**Finding the biaxial strain in the (100) plane that gives Zr2HfN3 (Immm) a chosen volume per atom**

We seek the biaxial strain in the (100) plane at which Zr2HfN3 (Immm) has a volume per atom of 11.97 Å³, within 0.02 Å³. The calculations use PBEsol in the unnamed code. The available settings are -1, 0, +1 and +2 %. No others can be used.

We start at −1 %. The result is 11.51 Å³. The value so far is too low. We know that stretching a crystal usually gives it more volume. The next setting is therefore 0 %. It gives 11.66 Å³. A linear estimate puts the target at about +2.1 %. The closest setting we can use is +2 %. This yields 11.97 Å³. That lies within the tolerance. The search took three runs.